### Matching a required formation energy within a set of crystals that contain tungsten

Search over 12 crystals that contain tungsten for a formation energy of -2.0560 eV/atom, to within 0.0600 eV/atom. Calculations: PBEsol in VASP, one crystal at a time.

Candidates with their known mean atomic mass:

```
candidate,mean atomic mass (u)
Ba2CuWSe6 (I4/m),99.6
Hf4WSi5 (R-3m),103.8
Pd5Pt3W4 (C2),154.4
NbW2Mo2Si10 (Fmmm),62.2
Pt2WSi3 (Pmc2_1),109.7
Ti2WSi5Ge (C2),54.7
CrW3O12 (Pmm2),49.7
Ta4W3 (R-3m),182.2
IrWO4 (Cmmm),73.3
Re3WB8 (Imm2),69.1
TaWGe (I4mm),145.8
CoW7 (Cmmm),168.2
```

Past results for crystals that contain tungsten: where the mean atomic mass is higher, the formation energy is mostly higher too. Choosing candidates on that basis. Began with IrWO4 and got -1.4494 eV/atom. The value is too high, so the next pick has a lower mean atomic mass. CrW3O12, with 49.7 u, gives -2.0142 eV/atom. This is the crystal sought (target -2.0560 eV/atom). Search stopped after two runs.